# A search for a target density of Cs3Bi2Br9 (P-3m1) by adjusting the strain along [1-100] under uniaxial stress

The aim is to find the strain along [1-100] under uniaxial stress at which the density of Cs3Bi2Br9 (P-3m1) reaches 4.678 g/cm³, within 0.006 g/cm³. Calculations with PBEsol in CP2K 2026.2 are used to answer this. The choice is limited to 0, +1.5, +3 and +4.5 %, because runs were possible only at these settings.

At 0 %, the first calculation gives 4.695 g/cm³. Up to this point the value was too high. It is known that stretching a crystal usually lowers its density, so the search moved to +3 % and obtained 4.633 g/cm³.

A linear estimate from the last two runs puts the target at about +0.8 %, so the next run is at +1.5 %, the nearest setting available. It gives 4.666 g/cm³. The target of 4.678 g/cm³ lies between the results for 0 % and +1.5 %, which are neighbours among the available settings. Neither result is within the tolerance, so the search found no matching setting. The nearest is +1.5 % at 4.666 g/cm³, and linear interpolation puts the target at about +0.9 %.

For reference, the runs above are listed in the table below in the order they were performed.

```
strain (%),density (g/cm³)
0,4.695
3,4.633
1.5,4.666
```